**Selecting one of the crystals with the zinc-blende structure by its maximum zone-centre phonon frequency without LO shift**

The maximum zone-centre phonon frequency without LO shift of 11 crystals with the zinc-blende structure is not yet known. One with 240.90 cm⁻¹, within 20.00 cm⁻¹, is wanted. They are calculated one at a time with RPBE in GPAW. For each candidate, the volume per atom is already known from earlier calculations. The values follow.

| candidate | volume per atom (Å³) |
|---|---|
| BeSe | 17.91 |
| SiGe | 22.58 |
| TiGe | 25.70 |
| BeS | 14.96 |
| BeO | 7.29 |
| WC | 13.14 |
| SiC | 10.71 |
| InN | 16.39 |
| TaGe | 25.71 |
| BeTe | 23.37 |
| GaSb | 30.92 |

Earlier results for crystals with the zinc-blende structure show that a larger volume per atom mostly goes with a lower maximum zone-centre phonon frequency without LO shift. This guides the choice among the candidates. The first calculation, for WC, gives 584.39 cm⁻¹. That is too high. The next candidate has a larger volume per atom. It is TiGe, at 25.70 Å³, and it gives 236.60 cm⁻¹. Its value meets the target of 240.90 cm⁻¹. This is the crystal that was looked for.